Which of 14 crystals that contain magnesium has a formation energy of -2.7873 eV/atom, within 0.1000 eV/atom? We calculate the formation energy for one candidate at a time with PBEsol in the unnamed code. For every candidate we already know the mean atomic mass, given in the following table.

```json
[
  {"candidate": "CaMgO2 (Pmn2_1)", "mean atomic mass (u)": 24.10},
  {"candidate": "CaMg2ZnCd2O6 (Cm)", "mean atomic mass (u)": 39.57},
  {"candidate": "La3MgO (Pm-3m)", "mean atomic mass (u)": 91.41},
  {"candidate": "MgZnCd2Se4 (Amm2)", "mean atomic mass (u)": 78.80},
  {"candidate": "Mg2ZnO3 (P2_1/m)", "mean atomic mass (u)": 27.00},
  {"candidate": "MgIn2 (Cmmm)", "mean atomic mass (u)": 84.65},
  {"candidate": "Mg3Zn2CdTe6 (P31m)", "mean atomic mass (u)": 90.14},
  {"candidate": "MgZr2Ti (P4/mmm)", "mean atomic mass (u)": 63.66},
  {"candidate": "MgPb2TeO6 (Fm-3m)", "mean atomic mass (u)": 66.23},
  {"candidate": "LaMgGa (P-62m)", "mean atomic mass (u)": 77.65},
  {"candidate": "MgAu2 (cubic Laves)", "mean atomic mass (u)": 139.41},
  {"candidate": "Mg2ZrHfO6 (Fm-3m)", "mean atomic mass (u)": 41.43},
  {"candidate": "Mg2ZnPb2 (P2/c)", "mean atomic mass (u)": 105.68},
  {"candidate": "MgCd7O8 (P3m1)", "mean atomic mass (u)": 58.70}
]
```

For crystals that contain magnesium, earlier results suggest that the formation energy is mostly higher where the mean atomic mass is higher. We let this guide the search.

The first candidate is MgCd7O8, and its formation energy comes out as -1.2008 eV/atom.

That is too high, so next comes a crystal with a lower mean atomic mass: CaMgO2, whose mean atomic mass is 24.10 u. It gives -2.7611 eV/atom.

This crystal meets the target of -2.7873 eV/atom within the tolerance, which ends the search after two runs.